## Matching a desired volume per atom across crystals that contain scandium

Which of 13 crystals that contain scandium has a volume per atom of 22.22 Å³, within 0.40 Å³? The volume per atom is determined for one candidate at a time with Quantum ESPRESSO using PBEsol. The table below gives the mean atomic mass of each candidate, which is known beforehand.

| candidate | mean atomic mass (u) |
|---|---|
| Y2Sc3AlN6 (Cm) | 35.31 |
| Y6ScInN8 (C2/m) | 50.33 |
| ScAlN2 (Pca2_1) | 24.99 |
| ScIn2N3 (P-3m1) | 52.77 |
| Ca2ScTaO6 (Fm-3m) | 40.21 |
| Sc2ZnPb (P4/mmm) | 90.62 |
| Sc5AlN6 (P4/mmm) | 27.98 |
| ScNb3 (P2/m) | 80.92 |
| Sc2O3 (P-3m1) | 27.58 |
| ScGaAsN (P3m1) | 50.90 |
| La3Sc3Hg2C2 (P-4m2) | 97.68 |
| ScBS3 (I-4m2) | 30.39 |
| ScGe (Cmcm) | 58.79 |

For crystals that contain scandium, earlier results show that the mean atomic mass and the volume per atom mostly rise together, with a higher mean atomic mass usually coinciding with a larger volume per atom, and the search made use of this. Beginning with Sc5AlN6, one obtains a volume per atom of 10.75 Å³. Since the target is undershot, the next candidate is La3Sc3Hg2C2, whose mean atomic mass is higher at 97.68 u, and it returns 22.09 Å³. The crystal thus satisfies the requirement, and the search concluded after two runs.